## Tuning the mean nearest-neighbour distance of CoNiSi4 (P4/mmm) by biaxial strain in the (001) plane

Runs with PBEsol in VASP 6.6.1 are used to find the biaxial strain in the (001) plane at which CoNiSi4 (P4/mmm) reaches a mean nearest-neighbour distance of 2.292 Å. A deviation of up to 0.002 Å is accepted. Calculations can be done for -3, -1.5, 0, +1.5 and +3 % and for no other setting.

The first run, at 0 %, gives 2.301 Å.

The current value is too high. The next setting follows from physics, because stretching a crystal usually moves its atoms apart. We choose −3 %. It yields 2.284 Å.

The last two runs, joined by a straight line, hit the target near −1.6 %. The closest available setting is −1.5 %, which gives 2.291 Å.

With 2.291 Å at −1.5 %, the target is met after three runs.